A sequence of runs with TPSS in VASP is carried out to identify the share of Ir replaced by Ag at which the mean nearest-neighbour distance of Ir (fcc) equals 2.73 Å within 0.01 Å. The settings considered here are restricted to 0, 25, 75 and 100 %.

The first run, at 75 %, yields 2.84 Å. As the value lies above the target and one run alone does not indicate the trend, 100 % is tried next, giving 2.89 Å.

A straight line through the last two runs reaches the target at about 20 %. The nearest available setting, 25 %, gives 2.76 Å. A linear estimate from the last two runs places the target near 8 %. The closest setting available is 0 %, and it yields 2.73 Å. This lies within the tolerance, and the search was concluded after four runs.

In the table below, the runs are reproduced in the order in which they were made.

| share replaced (%) | mean nearest-neighbour distance (Å) |
|---|---|
| 75 | 2.84 |
| 100 | 2.89 |
| 25 | 2.76 |
| 0 | 2.73 |